**Finding the biaxial strain in the (001) plane at which SrS (rock salt) reaches a chosen phonon-limited electron mobility at 300 K in the strained plane**

For SrS (rock salt), the question is what biaxial strain in the (001) plane gives a phonon-limited electron mobility at 300 K in the strained plane of 54.39 cm²/(V s), within 0.40 cm²/(V s). Runs at different settings were calculated in Quantum ESPRESSO with PBEsol. Mobilities combine HSE06 bands (VASP) with GGA electron–phonon couplings (Quantum ESPRESSO). Calculations can only be carried out at the following settings: -1.5, -0.75, 0, +0.75 and +1.5 %.

Starting at 0 %, the calculated value is 55.88 cm²/(V s). This is higher than the target. To see which direction helps, a second run is made at -1.5 %, with a result of 60.07 cm²/(V s). A linear estimate from the last two runs gives about +0.53 %. The next run is therefore made at +0.75 %, the nearest available setting, and gives 54.14 cm²/(V s). This meets the target of 54.39 cm²/(V s) within the tolerance, and the search ends.